## A worked search through crystals of space group P-3m1 for a given maximum zone-centre phonon frequency without LO shift

The question is which of 11 crystals of space group P-3m1 has a maximum zone-centre phonon frequency without LO shift of 230.31 cm⁻¹, within 20.00 cm⁻¹. It is answered by calculating the maximum zone-centre phonon frequency without LO shift of the candidates one by one, with MACE-MPA-0 in MACE.

From earlier calculations, the volume per atom is already available for every candidate. These values are shown below.

| candidate | volume per atom (Å³) |
|---|---|
| GaIn3Cu4O8 | 13.6 |
| TiTaN2 | 10.4 |
| Cu2Pt3 | 15.4 |
| HfW2CN2 | 10.9 |
| YGa2N3 | 11.3 |
| BaSr2Sn3O9 | 14.1 |
| Co2RuSi6 | 13.7 |
| Li2ScRhO4 | 12.6 |
| CdPb2Te3 | 33.0 |
| TiAl3Co2 | 13.7 |
| Sn3Te2S | 30.0 |

The choice of candidates can be guided by earlier results for crystals of space group P-3m1. In those, the maximum zone-centre phonon frequency without LO shift was mostly lower when the volume per atom was larger.

The search is started with BaSr2Sn3O9. Its maximum zone-centre phonon frequency without LO shift comes out as 735.03 cm⁻¹. This result is too high, so a crystal with a larger volume per atom is chosen next: Sn3Te2S, whose volume per atom is 30.0 Å³. It gives 182.25 cm⁻¹. The value is too low. The next candidate is therefore Cu2Pt3, whose volume per atom of 15.4 Å³ is smaller, and 219.73 cm⁻¹ is found for it. The crystal that was sought has thus been found.